Which of 12 crystals of space group P4/mcc has a lattice parameter a of 6.0912 Å, within 0.0500 Å? Candidates are calculated one by one with PET-OMat-S in UPET. Each candidate comes with a known mean atomic mass, as follows:

| candidate | mean atomic mass (u) |
|---|---|
| Ta4CoP | 135.62 |
| Ti4NiP | 46.86 |
| TaS4 | 61.84 |
| SbTe4 | 126.43 |
| NbTe4 | 120.66 |
| Mn4BC | 40.43 |
| Hf4CoP | 133.98 |
| Hf4NiP | 133.94 |
| CoW4P | 137.54 |
| Nb4CoP | 76.92 |
| TaTe4 | 138.27 |
| TaSe4 | 99.37 |

In earlier results on crystals of space group P4/mcc, mean atomic masses and lattice parameters a mostly rise together: a higher mean atomic mass, a larger lattice parameter a. That guides the choice. SbTe4 comes first, with a lattice parameter a of 6.5308 Å. Too high. A crystal with a lower mean atomic mass comes next: Nb4CoP, at 76.92 u. It gives 6.1296 Å. Done in two runs: this crystal is the one that was looked for.